**Identification of a crystal with a specified longitudinal speed of sound among crystals that contain tantalum**

Among 9 crystals that contain tantalum, a crystal with a longitudinal speed of sound of 6.937 km/s ± 0.060 km/s is sought. Candidates are calculated one after another using MACE at the MACE-MPA-0 level.

For guidance, the mean atomic mass of every candidate, known in advance, is tabulated below.

| candidate | structure | mean atomic mass (u) |
|---|---|---|
| TaNbSiC | R3m | 78 |
| Ca2ZrTaO6 | P4/mmm | 45 |
| BaCaTa2O6 | P4/mmm | 64 |
| TaHg3 | Cu3Au type | 196 |
| TaW2Si4Ge2 | Cm | 90 |
| TaVCo6 | Cmmm | 73 |
| Ba2YTaO6 | P4/mmm | 64 |
| Ta3C2N | R32 | 97 |
| Li2TaNbO6 | P4/m | 38 |

Earlier results for crystals that contain tantalum show that those with a higher mean atomic mass mostly have a lower longitudinal speed of sound. This is used to guide the choice of candidates. The search begins with Ca2ZrTaO6, giving 6.758 km/s. To bring the value up, the next pick had a lower mean atomic mass. It was Li2TaNbO6, whose mean atomic mass was 38 u, and the result was 6.970 km/s. With this result inside the tolerance, the search among the crystals was concluded after two runs.